The goal is to find, among 10 crystals of two elements, one with a bulk modulus of 63.91 GPa ± 9.00 GPa. Each candidate is calculated with SevenNet-l3i5 in SevenNet. The table lists the volume per atom of each candidate, taken from earlier calculations.

| candidate | volume per atom (Å³) |
|---|---|
| LaN (rock salt) | 18.686 |
| AgRe4 (I4/mmm) | 15.747 |
| AuPt (R-3m) | 16.810 |
| ScAg (CsCl type) | 20.384 |
| LuH2 (fluorite) | 10.560 |
| CuIr (R-3m) | 13.622 |
| Mg11Co2 (I-43m) | 19.503 |
| Ni3Os (I4/mmm) | 11.652 |
| InSb (rock salt) | 28.982 |
| Cu5As (R32) | 12.653 |

Previous results for crystals of two elements show volume per atom and bulk modulus moving in opposite directions in most cases, with a larger volume per atom usually paired with a lower bulk modulus. This guides the selection.

For Cu5As, the first candidate, the calculated bulk modulus is 131.33 GPa. Above the target, so the search turns to a larger volume per atom. AgRe4, at 15.747 Å³, yields 277.92 GPa. The result for AgRe4 moved away from the target, against the rule of thumb, so the volume per atom is not all that counts. Since the value is too high, we choose InSb, whose volume per atom is larger at 28.982 Å³. The result is 48.95 GPa. The result is below the target. We move to a smaller volume per atom and try ScAg (20.384 Å³), which gives 69.53 GPa. This is the crystal the search was looking for.